**Finding the pressure that gives Na2Li2TeSe3 (P3m1) a chosen mean nearest-neighbour distance**

The aim is a mean nearest-neighbour distance of 2.699 Å for Na2Li2TeSe3 (P3m1), within 0.002 Å, and the setting to vary is the pressure. Each run is a PET-MAD-S 1.6 calculation in UPET. I can only run the calculation at 0, 0.5, 1 and 1.5 GPa, so I will restrict the search to these settings.

Starting at 0 GPa, I find 2.720 Å.

The current result is too high. I use the fact that pressure usually brings the atoms closer together, so 1 GPa is the natural next step. It gives 2.700 Å.

That is within the tolerance, so I stop here.